# Searching among crystals of space group C222 for a target maximum zone-centre phonon frequency without LO shift

We search 11 crystals of space group C222 for one with a maximum zone-centre phonon frequency without LO shift of 156.20 cm⁻¹ to within 10.00 cm⁻¹. Candidates are calculated one after another using PET-MAD-S 1.6 in UPET 0.3.1.

As a starting point, the table below gives the bulk modulus of each candidate, taken from earlier calculations.

| candidate | bulk modulus (GPa) |
|---|---|
| TiV2Si6 | 161 |
| AuPtSn8 | 54 |
| Zr3HfO8 | 176 |
| CuAuSn8 | 54 |
| HfTi2VSi8 | 136 |
| W2MoSi6 | 201 |
| In8CuAg3 | 59 |
| Ta2MoSi6 | 180 |
| NbW2Ge6 | 159 |
| CuAgSn8 | 52 |
| AlGa5Sb6 | 49 |

Earlier results for crystals of space group C222 show a tendency for the maximum zone-centre phonon frequency without LO shift to be higher when the bulk modulus is higher. This is used to guide the selection. Starting with NbW2Ge6, we obtain a maximum zone-centre phonon frequency without LO shift of 263.00 cm⁻¹. Since the result is too high, the next candidate should have a lower bulk modulus. We choose HfTi2VSi8, with 136 GPa, and obtain 421.85 cm⁻¹. The result for HfTi2VSi8 moved away from the target, against the rule of thumb, so the bulk modulus is not all that counts. The search continues. With the result above the target, we continue with CuAgSn8, whose bulk modulus is lower at 52 GPa. It gives 149.10 cm⁻¹. No further crystals need to be examined, since this one meets the target within the tolerance.